Runs with MACE-MPA-0+D3(BJ) in MACE are to find the share of As replaced by Sb at which the transverse speed of sound of AlGa3In2As6 (Cm) is 2.136 km/s, within 0.020 km/s. Choice of setting is restricted to 33.3, 50, 83.3 and 100 %.

First run at 33.3 %: 2.239 km/s. Since the first run already sat at an end of the range and came out too high, the search can only move the other way. 50 % gives 2.180 km/s.

Not yet there, so further on to 83.3 %: 2.097 km/s. The search ends with no setting in tolerance. The results for the neighbouring settings 50 % and 83.3 % bracket the target of 2.136 km/s. 83.3 % comes closest, at 2.097 km/s. Interpolating linearly between them gives about 68 %.

All runs above are tabulated here in order of execution.

```
share replaced (%)  transverse speed of sound (km/s)
33.3                                           2.239
50                                             2.180
83.3                                           2.097
```